The question is which of 13 indium-doped crystals has a change in volume per atom of 2.807 %, within 0.100 %. The change in volume per atom is calculated with MACE-MPA-0 in MACE 0.3.16, one candidate at a time. For each candidate, the distance to the site's neighbours was calculated earlier. The table below collects these values.

| candidate | crystal structure | defect | mean distance to neighbours (Å) |
|---|---|---|---|
| W4Si7Ge | Amm2 | In-doped, cell of 36 atoms | 2.71 |
| La2SiO5 | P2_1/c | In-doped, cell of 32 atoms | 2.05 |
| Ba5Al5Pb | P-6m2 | In-doped, cell of 33 atoms | 2.87 |
| Ti3GeC2 | P6_3/mmc | In-doped, cell of 48 atoms | 2.97 |
| Ga2AsP | R3m | In-doped, cell of 32 atoms | 2.59 |
| BaMgAgGe2 | I-4m2 | In-doped, cell of 45 atoms | 2.86 |
| Si5SnC6 | P3m1 | In-doped, cell of 36 atoms | 2.18 |
| NaCdP | P6_3mc | In-doped, cell of 24 atoms | 2.68 |
| GeSn | P3m1 | In-doped, cell of 24 atoms | 2.78 |
| Ga6Sb2AsP3 | C2 | In-doped, cell of 36 atoms | 2.67 |
| Si3Ge3N8 | C2 | In-doped, cell of 28 atoms | 2.10 |
| MgGa2O4 | Imma | In-doped, cell of 28 atoms | 2.16 |
| Si5Ge3C2 | R3m | In-doped, cell of 30 atoms | 2.45 |

For indium-doped crystals, earlier results link the distance to the site's neighbours to the change in volume per atom. A larger distance to the site's neighbours mostly means a smaller change in volume per atom. Candidates are chosen accordingly.

1. The first candidate is In-doped BaMgAgGe2. Its change in volume per atom comes out as 1.156 %.
2. Too low. The next pick is In-doped Si5Ge3C2, whose distance to the site's neighbours is smaller, at 2.45 Å. It gives 2.238 %.
3. A straight line through the last two results puts the target at a distance to the site's neighbours of about 2.23 Å. Among those left, In-doped Si5SnC6 comes nearest, at 2.18 Å. It gives 2.692 %.
4. A linear estimate from the last two results gives a distance to the site's neighbours of about 2.11 Å. The closest remaining candidate is In-doped Si3Ge3N8, with 2.10 Å. Its result is 2.938 %.
5. The last two results define a straight line. It reaches the target near a distance to the site's neighbours of 2.14 Å. In-doped MgGa2O4 is the nearest candidate left, at 2.16 Å. It gives 2.814 %.

This is the crystal looked for. The search concludes.